This section asks which biaxial strain in the (010) plane gives AlGaIn4Sb4As2 (Cm) a mean nearest-neighbour distance of 2.6243 Å, within 0.0010 Å. Each run is a PBEsol calculation in VASP. Runs can be carried out at -1, -0.5, 0, +0.5 and +1 % but not in between or beyond these settings.

The search begins at 0 %, with a result of 2.6129 Å. So far the value is too low. Since stretching a crystal usually moves its atoms apart, the next run moves to the side that this points to, with +0.5 %, and gives 2.6185 Å. A straight line through the last two runs reaches the target at about +1.02 %. The nearest available setting is +1 %, which gives 2.6242 Å. With the result inside the tolerance around the target of 2.6243 Å, the search is complete.